The mean nearest-neighbour distance of InN (wurtzite) should come to 2.180 Å, give or take 0.001 Å. We vary the strain along [0001] under uniaxial stress and compute the mean nearest-neighbour distance with vdW-DF-cx in SIESTA 5.4.2. We can only run the calculations at -1.5, 0, +1.5 and +3 %.

We start at +1.5 %. The result is 2.186 Å.

So far the result is too high. We know that stretching a crystal usually moves its atoms apart. This points to -1.5 %, which gives 2.180 Å. That is close enough to 2.180 Å. The search stops after two runs.